**Which strain along [110] under uniaxial stress gives MgSc (CsCl type) the uniaxial stress we want**

I ran r2SCAN+rVV10 in the unnamed plane-wave code to find the strain along [110] under uniaxial stress at which MgSc (CsCl type) reaches a uniaxial stress of -1.40 GPa. The tolerance was 0.20 GPa. The settings available to me are -2, -1, +1 and +2 %, and nothing in between.

I started at +1 %. That gives 0.80 GPa. The current value is too high. The relevant fact here is that more stretching needs more tensile stress. Following it, the next setting is -1 %. That run gives -0.75 GPa.

The linear estimate from the last two runs is about -1.8 %. I used -2 %, the closest setting, and got -1.43 GPa. This one is within the tolerance. The search is finished.